This entry records a search among 12 crystals of four elements for one with a minimum direct gap of 0.42 eV, to within 0.07 eV. Candidates are calculated one after another using PBE in FLEUR. Structural relaxation was carried out separately, with PBE+D3(BJ), before the present calculations. The mean atomic mass of each candidate, known beforehand, is given in the table below.

```
candidate   structure  mean atomic mass (u)
Sb2TeSeS          R3m                  96.4
YCuCl2F2         P4mm                  43.6
LiInNCl           R3m                  42.8
ZrHf2Se5S        P3m1                  97.2
BiSbTe2S          R3m                 123.6
CuAuICl          Pmm2                 105.7
NaAuICl          Pmm2                  95.6
WMoTe2S2         P3m1                  99.9
Ca2H2BrCl        P4mm                  32.9
ZrSn4Se2S8       P3m1                  65.4
ZrSnSeS3         P3m1                  64.2
GeSnSe2S2        P2/m                  68.9
```

Among crystals of four elements, a higher mean atomic mass has in earlier results mostly gone with a smaller minimum direct gap, and the selection is made accordingly. The search began with BiSbTe2S. Its minimum direct gap came out as 0.18 eV. Too low. Following the rule of thumb, WMoTe2S2 was chosen next for its lower mean atomic mass of 99.9 u, and it gave 1.35 eV. The value lies above the target. The next calculation was for CuAuICl, which has a higher mean atomic mass (105.7 u), and the result was 0.19 eV. After three runs, no crystal meeting the condition has been found. The results and the search rule together place the mean atomic mass of the wanted crystal between 99.9 u and 105.7 u, a range that no remaining candidate occupies. Nearest to the target of 0.42 eV was CuAuICl, with 0.19 eV.